Search for the biaxial strain in the (0001) plane that gives AlGaIn2O6 (R3) a target minimum direct gap

At which biaxial strain in the (0001) plane does the minimum direct gap of AlGaIn2O6 (R3) come to 2.31 eV, within 0.01 eV? Calculations with revPBE, run in Quantum ESPRESSO, are used to answer this. Prior to these calculations, all structures had been relaxed with PBE. Only the settings -3, -2, -1 and 0 % can be used for runs.

First, -2 % is tried, giving 2.25 eV.
The result falls short of the target. To learn the direction, a second run is made at -3 %. It gives 2.31 eV.
The target is reached within the tolerance, and the search is stopped.